For CdSiP2 (I-42d), I searched for the biaxial strain in the (001) plane that sets its strain normal to the plane to -2.26 %, within 0.20 %, using MACE-MPA-0 in MACE 0.3.16. Only the following settings could be computed: -1.5, -0.75, +0.75 and +1.5 %.

I started at -1.5 % and got 2.21 %. So far the value was too high. It is well established that a crystal that is stretched in a plane usually gets thinner across it, so the next setting to try was +0.75 %, and it gave -1.10 %.

A straight line through the last two runs reaches the target at about +1.54 %. The nearest setting available is +1.5 %, and it gives -2.23 %. That meets the target: at +1.5 %, the value is -2.23 %, after three runs in total.